# Which of the crystals that contain oxygen meets the volume per atom target

Target: a volume per atom of 11.19 Å³, within 0.20 Å³, among 9 crystals that contain oxygen. Calculations run one candidate at a time, with revPBE in GPAW 26.7.0. Each candidate is listed with its mean atomic mass, which is already known.

| candidate | mean atomic mass (u) |
|---|---|
| BaLaPbPO6 (F-43m) | 61.0 |
| Ga2O3 (R-3c) | 37.5 |
| ScAlO3 (R3c) | 24.0 |
| HfO2 (rutile) | 70.2 |
| BaSnO3 (cubic perovskite) | 60.8 |
| SrCaSn2O6 (Fm-3m) | 46.1 |
| ScInO3 (R3c) | 41.6 |
| PbTiO3 (P4mm) | 60.6 |
| Sr2TiPbO6 (Fm-3m) | 52.6 |

Earlier results for crystals that contain oxygen show that those with a higher mean atomic mass mostly have a larger volume per atom. This guides the choice. Sr2TiPbO6 is calculated first and gives 14.10 Å³. That is too high, so the next candidate should have a lower mean atomic mass: ScAlO3, with 24.0 u, which gives 10.27 Å³. That is below the target, so the next candidate should have a higher mean atomic mass: ScInO3, whose mean atomic mass is 41.6 u. It gives 12.76 Å³. The value lies above the target. A lower mean atomic mass is called for, and Ga2O3, at 37.5 u, gives 10.42 Å³. Search closed without a match. The results so far and the search rule put the wanted mean atomic mass between 37.5 u and 41.6 u, but no untried candidate falls in that range. Closest: Ga2O3, at 10.42 Å³.